# Worked exercise: screening crystals with the half-Heusler structure for a given band gap

Using PBE in FLEUR MaX-R8.1, we calculated the band gap of one candidate at a time, looking among 11 crystals with the half-Heusler structure for a value of 0.6 eV within 0.1 eV. All crystal structures had been relaxed beforehand with r2SCAN.

Before any runs were made, the mean atomic mass of every candidate was available, and the table listed it.

```
candidate  mean atomic mass (u)
InCuAu                    125.1
ZrTeO                      78.3
ScAuSn                    120.2
LuPdBi                    163.5
KNaSe                      47.0
RbCuSe                     76.0
RbNaSe                     62.5
ZrSO                       46.4
InAuBi                    173.6
CsNaSe                     78.3
LuAuSn                    163.5
```

Among crystals with the half-Heusler structure, earlier results showed that the band gap was mostly smaller where the mean atomic mass was higher. The search followed this trend. Starting with LuAuSn, we found a band gap of 0.0 eV. The last value fell short of the target, so InCuAu, with its lower mean atomic mass of 125.1 u, was calculated next, giving 0.0 eV. The value lay below the target, so the search moved to a lower mean atomic mass. For ZrTeO, with 78.3 u, the calculation gave 0.6 eV. The value was close enough to 0.6 eV, and the search stopped with this crystal.